**Biaxial strain in the (110) plane and the density of In2AsP (P-4m2)**

The task is to find the biaxial strain in the (110) plane that brings the density of In2AsP (P-4m2) to 5.371 g/cm³. A deviation of up to 0.006 g/cm³ is accepted. We use LDA in VASP. We can compute results at -0.8, 0, +0.8 and +1.6 %, and at no other setting.

The search begins at 0 %, with a result of 5.335 g/cm³. The current result is too low. Because stretching a crystal usually lowers its density, the search turned to -0.8 %, which gave 5.374 g/cm³. The value falls within the tolerance. The search took two runs in all.